### The hunt for a set electronic permittivity among crystals of four elements

Which of 11 crystals of four elements has an electronic permittivity of 2.4, within 0.3? Calculations with PBE in the unnamed plane-wave code, one candidate at a time, can find out.

Each candidate's minimum direct gap has been calculated before, and the values are listed below.

```
candidate   structure  minimum direct gap (eV)
Y2Sc3InN6        C2/m                      1.4
CsAlBrF2         Imm2                      3.0
Li2BiAsF12        P-1                      2.8
Al2GaInP4       P-4m2                      1.7
Ba2CaTeO6        I4/m                      3.1
Mg6Te2SeS3       P31m                      2.0
LiInTl2F6       Fm-3m                      4.1
ZnPb3Se3S         R3m                      1.5
HfSi4GeN8          Pm                      2.8
YScInN3          P3m1                      2.1
ScAlIn2N4       P-42m                      1.5
```

Among crystals of four elements, a larger minimum direct gap has mostly gone together with a lower electronic permittivity in earlier results, and that pattern guides the search. A calculation for Mg6Te2SeS3 opens the search and yields 4.8. Too high, then. Next is Li2BiAsF12, whose minimum direct gap of 2.8 eV is larger, and it yields 2.1. This is the crystal the search was looking for, found after two runs.